The question was what biaxial strain in the (100) plane brings the density of AlGaCo2 (P4/mmm) to 7.69 g/cm³, give or take 0.01 g/cm³. I searched for the answer with PET-MAD-S 1.6 in UPET. Any run I do has to be at one of -0.8, 0, +0.8 and +1.6 %, as no other settings are possible.

At 0 %, the first result was 7.84 g/cm³. The last result was too high, and since stretching a crystal usually lowers its density, +0.8 % was the sensible next setting. That run gave 7.77 g/cm³. A linear estimate from the two latest runs gives about +1.71 %. The nearest available setting is +1.6 %, and there the result was 7.69 g/cm³. This meets the target of 7.69 g/cm³ within the tolerance, and I ended the search after three runs.